The search covers 10 elemental crystals. Target: a phonon-limited resistivity at 300 K of 31.7 μΩ cm, within 2.0 μΩ cm. Each candidate is calculated in turn, with PBEsol in the unnamed plane-wave code. Known values of the Drude plasma energy, from earlier calculations, are as follows:

| candidate | structure | Drude plasma energy (eV) |
|---|---|---|
| Mo | bcc | 8.8 |
| Ta | bcc | 9.1 |
| Pt | P6_3/mmc | 6.9 |
| Sn | I4_1/amd | 9.1 |
| Sc | hcp | 3.9 |
| Y | fcc | 4.4 |
| Os | hcp | 8.6 |
| Y | P6_3/mmc | 3.6 |
| Rb | fcc | 3.8 |
| Y | R-3m | 3.4 |

Among elemental crystals, a higher Drude plasma energy mostly goes with a lower phonon-limited resistivity at 300 K. Earlier results show this. The choice of candidate follows it.

The search starts with Ta. The result is 12.5 μΩ cm.

The result falls short of the target. So the search moves to a lower Drude plasma energy, picking Os (8.6 eV). The result is 6.9 μΩ cm.

Os breaks the rule of thumb. Its result lies further from the target. So the Drude plasma energy is not all that counts. To raise the value, the next candidate is Y (fcc), with a lower Drude plasma energy of 4.4 eV. Its result is 32.5 μΩ cm.

This crystal meets the target of 31.7 μΩ cm. The search stops.